**Determination of the thickness of a film with (110) faces that sets the band gap of GaP (zinc blende)**

This search looks for the thickness of a film with (110) faces that gives GaP (zinc blende) a band gap of 2.370 eV, allowing 0.050 eV. All runs are done in GPAW 26.7.0 with GLLB-SC. The crystal structures were relaxed beforehand with PBE. Runs are possible only at the following settings: 3.9, 7.8, 11.7 and 15.6 Å.

The first run, at 3.9 Å, gives 3.194 eV.

Because the starting setting lies at the edge of the range and its result is too high, the remaining settings all lie on one side. Of these, 7.8 Å is run next and yields 2.345 eV.

The value is within the tolerance. The search ends.